This search concerns LaBr3 (P6_3/m): which biaxial strain in the (0001) plane brings its strain normal to the plane to 1.7 %, within 0.3 %? Each run is a calculation with PBEsol in VASP. The runs are restricted to the settings -2.4, -1.2, +1.2 and +2.4 %. Intermediate values cannot be computed.

The first run, at +2.4 %, gives -2.2 %. As a crystal that is stretched in a plane usually gets thinner across it, and the present result is too low, the setting +1.2 % lies on the appropriate side. Its run gives -1.1 %.

Drawing a straight line through the last two results places the target at about -1.9 %. The run is made at -2.4 %, the nearest setting, and gives 2.5 %. The last two runs, joined by a straight line, point to about -1.6 %. At -1.2 %, the nearest setting available, the result is 1.2 %. Since -2.4 % and -1.2 % are neighbours among the available settings and bracket the target of 1.7 % without either meeting the tolerance, no suitable setting exists. The better of the pair is -1.2 %, which gives 1.2 %. A linear fit between the two results puts the crossing at about -1.7 %.